The aim here is to find the pressure at which HfO2 (P4_2/nmc) has a maximum zone-centre phonon frequency without LO shift of 658 cm⁻¹, within 1 cm⁻¹. The maximum zone-centre phonon frequency without LO shift was calculated with PBE in VASP. Runs could be performed only at 0, 2.5, 5, 7.5 and 10 GPa.

The first run, at 5 GPa, gives 674 cm⁻¹. The result is too high, but with only one point the direction of change is unknown. A second run at 10 GPa gives 686 cm⁻¹.

Fitting a straight line to the last two points gives an estimate of about -1.7 GPa. The next run is at the nearest available setting, 0 GPa, and gives 659 cm⁻¹. The result falls within the tolerance, which completes the search after three runs.